This page records a search among 10 crystals of space group P222 for a lattice parameter b of 6.192 Å (tolerance 0.050 Å). Each candidate was calculated individually with PBE as implemented in VASP 6.6.1.

Each candidate is listed below together with its known mean atomic mass.

| candidate | mean atomic mass (u) |
|---|---|
| Mg2Cd3Hg3Te8 | 125.5 |
| Mg2Cd3Hg3Se8 | 101.2 |
| LiCuHgI4 | 111.2 |
| Mg2Cd3Hg3S8 | 77.8 |
| CdHgSeS | 106.0 |
| CuAgHgI4 | 125.7 |
| ZrHfSn2O8 | 52.9 |
| ScInCdSe4 | 84.0 |
| AlGa2InP4 | 50.6 |
| ZrHfNbGeO8 | 46.9 |

Among crystals of space group P222, a higher mean atomic mass has in earlier results mostly gone together with a larger lattice parameter b, and the search makes use of this.

1. Starting with Mg2Cd3Hg3S8, the result is 5.911 Å.
2. As the result falls short of the target, the search moves to a higher mean atomic mass. The next candidate, Mg2Cd3Hg3Se8 (101.2 u), yields 6.188 Å.

Since the value is within the tolerance, this crystal is identified as the one sought, and no further candidates need to be examined.